**Determination of the biaxial strain in the (100) plane at which TaAl3 (I4/mmm) attains a given maximum zone-centre phonon frequency without LO shift**

Calculations with PBEsol in VASP 6.6.1 are used to determine the biaxial strain in the (100) plane at which the maximum zone-centre phonon frequency without LO shift of TaAl3 (I4/mmm) equals 367.22 cm⁻¹, within 0.60 cm⁻¹. The settings at which a calculation may be performed are restricted to -1.5, -1, -0.5 and 0 %.

At 0 %, the calculation yields 360.47 cm⁻¹. At the first setting, which lies at one end of those available, the value is too low. It follows that the next candidate is -1 %. This run gives 366.04 cm⁻¹. The change was in the right direction but too small. A run at -1.5 %, further along, yields 369.03 cm⁻¹. The search is ended without success. Although 367.22 cm⁻¹ is bracketed by the results for -1.5 % and -1 %, both lie outside the tolerance. The best available setting is -1 %, with 366.04 cm⁻¹, while interpolation suggests that the target would be reached at about -1.20 %.

A summary of all runs is given in the following table, arranged in the order in which they were made.

```
strain (%)  max. phonon at Γ, no LO shift (cm⁻¹)
0                                         360.47
-1                                        366.04
-1.5                                      369.03
```